# Finding a wanted net spin moment per atom among crystals that contain molybdenum

This search asks which of 12 crystals that contain molybdenum has a net spin moment per atom of 0.447 μB to within 0.030 μB. Candidates are calculated one by one with LAK, using VASP. The structures used here come from an earlier relaxation with PBE.

Earlier calculations give the density of states near the Fermi level for every candidate, as listed here.

| candidate | structure | DOS within 0.2 eV of the Fermi level (states/eV per atom) |
|---|---|---|
| CrMoC2 | P4/mmm | 0.33 |
| MnMoB2 | I4_1md | 0.32 |
| Al2Fe3Mo3C2 | P-4m2 | 0.58 |
| Ba2FeMoO6 | Fm-3m | 0.20 |
| ZrCo6Mo | Pmm2 | 0.93 |
| FeMo3N4 | P2/m | 0.48 |
| Sr2TiMoS6 | I4/m | 0.26 |
| VMoCl2F6 | Fm-3m | 1.45 |
| VMoO5 | Amm2 | 0.20 |
| NbMoO5 | Amm2 | 0.11 |
| La2MoN2O2 | P-6m2 | 0.12 |
| FeNiPtMo | P4mm | 0.67 |

Earlier work on crystals that contain molybdenum shows that their net spin moments per atom mostly grow with their densities of states near the Fermi level, so the density of states near the Fermi level of a candidate is a fair guide to its net spin moment per atom. The first candidate is ZrCo6Mo, and its net spin moment per atom comes out as 0.949 μB. Since the value is too high, we move to Sr2TiMoS6, which has a lower density of states near the Fermi level (0.26 states/eV per atom). The result is 0.199 μB. Linear estimation from the last two results points to a density of states near the Fermi level of about 0.48 states/eV per atom. Next is FeMo3N4, closest at 0.48 states/eV per atom, giving 0.438 μB. So this is the crystal that matches the target of 0.447 μB, and the search ends.